There are 14 candidates, all crystals that contain mercury. The goal is a formation energy of -0.72 eV/atom, with a tolerance of 0.09 eV/atom. Calculations use PBE in CP2K, one crystal at a time. The table below gives the known mean atomic mass of each candidate.

| candidate | structure | mean atomic mass (u) |
|---|---|---|
| Zn2NiHg | P4/mmm | 97.51 |
| CaMg2HgTe4 | R3m | 99.96 |
| ZnHgSb | P4/nmm | 129.24 |
| Cd3HgTe3Se | Cm | 124.95 |
| ZnHgSe2 | P3m1 | 105.98 |
| Cd4Hg4Te3Se4S | Imm2 | 123.92 |
| Ca2Hg2CS | P-6 | 87.57 |
| CdHg4S5 | R3m | 107.51 |
| HgGeAsN | P3m1 | 90.54 |
| Hf2ZnHgO6 | R32 | 71.89 |
| MgHg2S3 | I-4m2 | 86.94 |
| HfHgO3 | R-3c | 85.42 |
| CaHgPbSe3 | P-6 | 114.13 |
| Zn6Hg2SeS7 | P3m1 | 68.55 |

Among crystals that contain mercury, a higher mean atomic mass mostly goes with a higher formation energy. Earlier results show this. The choice of candidate follows it. The opening candidate, Hf2ZnHgO6, yields -2.43 eV/atom. The value lies below the target. A candidate with a higher mean atomic mass is needed. CdHg4S5, at 107.51 u, gives -0.27 eV/atom. The linear estimate calls for a mean atomic mass near 100.09 u. The closest remaining candidate is CaMg2HgTe4, with 99.96 u. The result is -0.76 eV/atom. The result matches -0.72 eV/atom. This crystal is the answer.